The goal is the biaxial strain in the plane normal to [001] at which KCl (rock salt) has a band gap of 5.07 eV, to within 0.01 eV. Each run uses PBEsol in the unnamed plane-wave code. The available settings are -3, -2.5, -2, -1.5, -1, -0.5, 0, +0.5, +1, +1.5 and +2 %. No others can be computed.

The first run, at 0 %, gives 5.10 eV. The value is too high, and one point gives no direction. A second run at +0.5 % gives 5.07 eV. Close enough to the target of 5.07 eV. The search ends after two runs.